Which pressure gives Zr2HfO6 (I4/mmm) a minimum direct gap of 5.509 eV, within 0.004 eV? We address this with HSE06@PBE calculations in GPAW. The crystal structures were relaxed beforehand with PBE. Calculations are available only at 0, 1.5, 3 and 6 GPa.

Our first run uses 0 GPa and returns 5.488 eV. At the edge of the available range, the first setting gives a value below the target. The search is thus restricted to one side. Setting 3 GPa is tried next and yields 5.530 eV. A linear estimate from the last two runs points to about 1.5 GPa. We run the closest available setting, 1.5 GPa. This yields 5.509 eV. This agrees with the target within the tolerance, and the search ends.